The aim is the biaxial strain in the (0001) plane at which CsTlPb2F6 (R3) has a minimum direct gap of 3.970 eV, to within 0.010 eV. Calculations use PBE in CP2K 2026.2. Only the settings -1, -0.5, 0, +0.5 and +1 % are available for calculation, and no values in between can be run.

First, 0 %: the run gives 3.925 eV. Since the result is too low and a single run says nothing about direction, −0.5 % is tried next. The result is 3.873 eV. A straight line through the last two runs reaches the target at about +0.43 %. The nearest available setting, +0.5 %, gives 3.972 eV. Since the result is within the tolerance, the search ends.